## Adjusting biaxial strain in the (001) plane to reach a target volume per atom for Hf2W2N5 (C2/m)

Search over biaxial strain in the (001) plane for Hf2W2N5 (C2/m): the volume per atom should come to 12.19 Å³ within 0.03 Å³. Calculations: PET-OMat-S, UPET. The available settings are 0, +1.5, +3 and +4.5 %, and no runs can be made at other values.

Initial setting 0 % gives 11.52 Å³. Current value: too low. It is known that stretching a crystal usually gives it more volume. This points to +3 % as the next setting, and it gives 11.93 Å³.

From a linear estimate, the target lies at about +4.9 %. Running the nearest setting, +4.5 %: 12.17 Å³. That is near enough to 12.19 Å³, so the search ends after three runs.